My target is a band gap of 2.11 eV for Li2TaSbO6 (P4/m), with a tolerance of 0.02 eV. I vary the pressure and calculate each setting with PBE in Quantum ESPRESSO. For this question I am limited to the settings 0, 3, 6 and 12 GPa, and I cannot place runs between them.

I started at 3 GPa, which gives 1.77 eV. The value is too low so far. With only one point the direction is unknown, so next I calculated at 0 GPa and got 1.64 eV. Drawing a straight line through the last two results, I estimate the target at roughly 10.8 GPa. I ran the closest available setting, 12 GPa, and got 2.12 eV. That is close enough to the target of 2.11 eV, and the search ends here.

The table below lists all the runs I have described so far, in the order I made them.

| pressure (GPa) | band gap (eV) |
|---|---|
| 3 | 1.77 |
| 0 | 1.64 |
| 12 | 2.12 |